The question is at which biaxial strain in the (100) plane the volume per atom of Ti3SiSe8 (C2/m) comes to 21.268 Å³, within 0.030 Å³. It was answered by calculations with PET-OMat-S using UPET 0.3.1. The settings available for the runs are limited to -2.4, -1.6, -0.8 and 0 %.

The search was begun at 0 %, where 21.796 Å³ was obtained.

The result up to this point was too high. This, together with the fact that stretching a crystal usually gives it more volume, led to -0.8 % being calculated next, and 21.629 Å³ was obtained.

A linear estimate from the last two runs places the target near -2.53 %. The run was made at -2.4 %, the closest setting available, and gave 21.263 Å³.

The value agrees with the target of 21.268 Å³ within the tolerance, and the search was therefore stopped after three runs.

The table below gives every run in the sequence in which it was carried out.

```
strain (%)  volume per atom (Å³)
0                         21.796
-0.8                      21.629
-2.4                      21.263
```